Among 8 sheets that contain tungsten, a crystal with an effective hole mass of 0.46 mₑ, within 0.03 mₑ, was sought. The effective hole mass was calculated for one candidate at a time with PBE+D3(BJ) in the unnamed code.

The candidates and their band gaps, as obtained in earlier calculations, are as follows.

```
candidate          form  band gap (eV)
WMoSe2S2       5 layers           0.86
W2SeS3     single layer           1.82
WS2            4 layers           1.02
W4S3O5     single layer           1.46
W2MoSeS5   single layer           1.79
Cu2WP2Cl2  single layer           0.83
WMoSe3S        2 layers           1.07
WMoSe4     single layer           1.52
```

Within sheets that contain tungsten, earlier results link a larger band gap to a smaller effective hole mass in most cases. The candidates were chosen on this basis.

First, WMoSe2S2 was calculated. The result is 0.79 mₑ. This is above the target, so a crystal with a larger band gap was chosen next: WMoSe3S, whose band gap is 1.07 eV. It gives 1.22 mₑ. Contrary to the expected trend, the result for WMoSe3S is further from the target. The band gap is therefore not all that counts. Further candidates were calculated. To lower the result, a candidate with a larger band gap was selected: W4S3O5, with 1.46 eV. It gives 1.18 mₑ. To lower the result, a candidate with a larger band gap was selected: W2SeS3, with 1.82 eV. It gives 0.44 mₑ. The result matches the target of 0.46 mₑ within the tolerance, so this is the crystal sought.